How the biaxial strain in the (001) plane sets the strain normal to the plane of Sn2PClO4 (Ama2)

To find the biaxial strain in the (001) plane for which the strain normal to the plane of Sn2PClO4 (Ama2) equals −0.95 % within 0.10 %, we run a series of PET-OMAD-S calculations in UPET. The calculations are limited to a fixed set of settings, namely -1.6, -0.8, +0.8 and +1.6 %.

At +0.8 %, the starting point, the result is −0.48 %.

It is well established that a crystal that is stretched in a plane usually gets thinner across it. With the current value too high, the sensible next choice is +1.6 %, and it yields −0.94 %.

This meets the tolerance, and the search ends here, having taken two runs in total.